**The biaxial strain in its plane at which In2TeSe (single layer) reaches a given maximum zone-centre phonon frequency without LO shift**

Using PET-OMat-S in UPET, we look for the biaxial strain in its plane that gives In2TeSe (single layer) a maximum zone-centre phonon frequency without LO shift of 198.91 cm⁻¹, within 0.40 cm⁻¹. For this question the available settings are 0, +0.75, +1.5 and +2.25 %, and the answer must be drawn from among them.

The search starts at +1.5 %, where the calculation gives 196.39 cm⁻¹. The value is too low. Since one run alone does not show which way to go, we make a second at 0 %, which gives 201.76 cm⁻¹. A linear estimate from the last two runs places the target near +0.80 %. We take the nearest available setting, +0.75 %, and obtain 198.94 cm⁻¹. This lies within the tolerance of the target, so the search ends after three runs.